The question was at which biaxial strain in the (001) plane the density of Sn2Bi2O7 (Fd-3m) comes to 8.397 g/cm³, within 0.030 g/cm³. I answered it by calculations with PBEsol in VASP. Runs are possible only at the following settings: 0, +1.5, +3 and +4.5 %.

I began at 0 %, which gave 8.490 g/cm³.

With the result too high, I relied on the fact that stretching a crystal usually lowers its density. That points towards +3 %, which gave 8.203 g/cm³.

The last two runs, joined by a straight line, suggest about +1.0 %. At +1.5 %, the nearest setting available, the result was 8.345 g/cm³.

The search ends without a suitable setting. Between the neighbouring settings 0 % and +1.5 %, the results enclose 8.397 g/cm³, yet both fall outside the tolerance. The nearest is +1.5 %, at 8.345 g/cm³, and linear interpolation places the target at roughly +1.0 %.

The following table summarises each run in turn, from first to last.

| strain (%) | density (g/cm³) |
|---|---|
| 0 | 8.490 |
| 3 | 8.203 |
| 1.5 | 8.345 |